We want to find, among 13 crystals of two elements, one whose bulk modulus is 52 GPa to within 8 GPa. Each candidate is calculated in turn with PBEsol in GPAW 26.7.0. The table below lists the volume per atom of each candidate, taken from earlier calculations.

```
candidate             volume per atom (Å³)
ScNi3 (Cu3Au type)                  12.197
Al2Ru (antifluorite)                16.425
Al7Ir (Cmmm)                        15.144
Mg3Sb2 (P-3m1)                      25.619
TiO (rock salt)                      9.474
YGa2 (P6/mmm)                       20.309
SiSn (P-3m1)                        26.428
FeB2 (P6/mmm)                        7.111
Si3Ge (P-4m2)                       20.763
CoPd3 (Cu3Au type)                  13.773
SiGe2 (C2/m)                        21.923
MgZr3 (Cu3Au type)                  21.487
Si2Ge (P-3m1)                       20.996
```

Earlier results help here. Among crystals of two elements, those whose volume per atom is larger mostly have a bulk modulus that is lower, and this guides the choice. For Al7Ir, the first candidate, the result is 119 GPa. The result is too high. Following the rule of thumb, we pick Si3Ge, which has a larger volume per atom of 20.763 Å³, and obtain 88 GPa. Since the result is too high, we move to SiGe2, whose volume per atom of 21.923 Å³ is larger. Its result is 77 GPa. From a linear estimate based on the last two candidates, a volume per atom of about 24.559 Å³ should meet the target. The nearest remaining crystal is Mg3Sb2, with 25.619 Å³, and its result is 46 GPa. That settles the search: this crystal is the one that was looked for.